To find the strain along [100] under uniaxial stress that gives CdHgS2 (Cm) a transverse strain of 0.39 % (within 0.04 %), I ran SIESTA 5.4.2 with AM05 at several settings. We can only run it at -1, -0.5, +0.5 and +1 %.

First I tried +1 %. The result was -0.37 %. So far the value is too low. Since a crystal that is stretched in one direction usually shrinks across it, the next setting should be -0.5 %. It gives 0.18 %. Drawing a straight line through the last two points gives about -1.07 %. The closest I could run was -1 %, which gave 0.37 %. This lies within the tolerance of the target. The search took three runs.